Which of the crystals that contain oxygen reaches the wanted Debye temperature

Out of 13 crystals that contain oxygen, one with a Debye temperature of 603 K is sought, within 10 K. Each candidate is calculated in turn with PBE in the unnamed code. The volume per atom of each candidate is known from earlier calculations:

| candidate | structure | volume per atom (Å³) |
|---|---|---|
| Zr3GeO8 | P2/m | 12.3 |
| Y2O3 | Ia-3 | 15.1 |
| In2MoO6 | P4_2/mnm | 12.7 |
| NbPO5 | P4/nmm | 12.7 |
| Ba2TiPbO6 | P4mm | 14.9 |
| BaSrHf2O6 | P4/mmm | 14.6 |
| MgZnSnO4 | Imma | 11.8 |
| La2Al3BiO9 | P-3m1 | 11.0 |
| Si2N2O | Cmc2_1 | 12.2 |
| GeO2 | P3_121 | 14.4 |
| SrCaTi2O6 | Pmm2 | 12.3 |
| YScAl2O6 | P-3m1 | 11.3 |
| CaNbO3 | cubic perovskite | 13.0 |

The search relies on a trend seen in earlier results for crystals that contain oxygen. Those with a larger volume per atom mostly have a lower Debye temperature. YScAl2O6 is calculated first. The result is 690 K. Too high. The search moves to a larger volume per atom and takes Si2N2O (12.2 Å³). Its result is 839 K. The value for Si2N2O moved the wrong way. The rule of thumb based on the volume per atom is only a guide, and the search continues. Since the value is too high, BaSrHf2O6 is chosen next for its larger volume per atom, 14.6 Å³. It gives 479 K. The value lies below the target, so the next candidate needs a smaller volume per atom. CaNbO3, with 13.0 Å³, gives 528 K. The result is below the target. A crystal with a smaller volume per atom is next, Zr3GeO8 at 12.3 Å³, and it gives 605 K. The result meets the target value 603 K. This crystal is the one sought, found after five runs.